Locating the share of Hf replaced by Zr at which HfO2 (Pbca) reached the desired band gap

We sought the share of Hf replaced by Zr at which HfO2 (Pbca) had a band gap of 3.80 eV, within 0.02 eV, and answered the question with PBEsol in Quantum ESPRESSO. No settings other than 0, 25, 50, 87.5 and 100 % could be used for the runs.

The search began at 50 %, where the value came out at 3.64 eV. The value was too low. Since one run alone did not indicate the direction, a second one followed at 0 %, giving 3.98 eV.

The last two runs, joined by a straight line, pointed to about 26 %. The next run was therefore made at 25 %, the nearest setting available, and gave 3.81 eV. This lay within the tolerance of the target, and the search ended there after three runs.

All calculations mentioned in this section appear below, listed in the sequence in which they were run.

```json
[
  {"share replaced (%)": 50, "band gap (eV)": 3.64},
  {"share replaced (%)": 0, "band gap (eV)": 3.98},
  {"share replaced (%)": 25, "band gap (eV)": 3.81}
]
```